At which pressure does BaNi2As2 (I4/mmm) have a density of states at the Fermi level of 0.719 states/eV per atom, to within 0.006 states/eV per atom? Calculations with PBEsol in VASP are used to answer this. For now, the runs are limited to the settings 0, 4, 8 and 16 GPa.

A first run at 0 GPa comes out at 0.742 states/eV per atom.
Starting from an end setting gave a result that is too high. The search therefore proceeds in the one direction left open, to 8 GPa, where the result is 0.722 states/eV per atom.
Being within the tolerance, this result concludes the search.